The target is a band gap of 0.987 eV for TiNiO3 (R-3). A deviation of up to 0.007 eV is acceptable. We change the biaxial strain in the (0001) plane and calculate with PBE in VASP. Only the following settings can be chosen for a run: -2.4, -1.2, 0, +1.2 and +2.4 %.

We begin at 0 %. The first run gives 1.018 eV. The target is lower than this. With only one run, the direction is unknown. So we also calculate at −1.2 %, which yields 0.985 eV. This result is within the tolerance. No more runs are needed. The runs also allow an interpolation. It puts the setting for exactly 0.987 eV at about −1.13 %.